# Value of pressure giving a required mean nearest-neighbour distance for PtS (P4_2/mmc)

At which pressure does the mean nearest-neighbour distance of PtS (P4_2/mmc) reach 2.2753 Å, within 0.0020 Å? Calculations with PBEsol in VASP answer this. Calculations can be run at 0, 2.5, 5, 7.5 and 10 GPa only.

At 0 GPa the result is 2.3062 Å. The value so far is too high. Since pressure usually brings the atoms closer together, the next run uses 2.5 GPa, which gives 2.2949 Å. Taking the last two runs as a straight line, the target falls at about 6.8 GPa. The closest setting available, 7.5 GPa, yields 2.2753 Å. This is within the tolerance. The search is complete after three runs.